The goal is to find, among 9 crystals that contain oxygen, one with a volume per atom of 11.410 Å³ ± 0.200 Å³. Each candidate is calculated with rev-vdW-DF2 in VASP.

The table below lists the known mean atomic mass for every candidate.

| candidate | structure | mean atomic mass (u) |
|---|---|---|
| VCrCl2O2 | Pmm2 | 34 |
| LaNbPb2O6 | Pmm2 | 74 |
| GaInO2 | Pna2_1 | 54 |
| TaSn2BiO6 | Pmm2 | 72 |
| MnOF | Pnma | 30 |
| WO3 | P4/nmm | 58 |
| SnPb3O4 | I4mm | 101 |
| Mo4Te3Se3O2 | Pm | 86 |
| Ni2SI2O | Pmm2 | 70 |

For crystals that contain oxygen, earlier results link a higher mean atomic mass to a larger volume per atom in most cases. This trend guides which candidate is tried next. We start with VCrCl2O2. Its volume per atom comes out as 15.969 Å³. The result is above the target. We move to a lower mean atomic mass and try MnOF (30 u), which gives 11.362 Å³. It is the crystal that was looked for, found after two runs.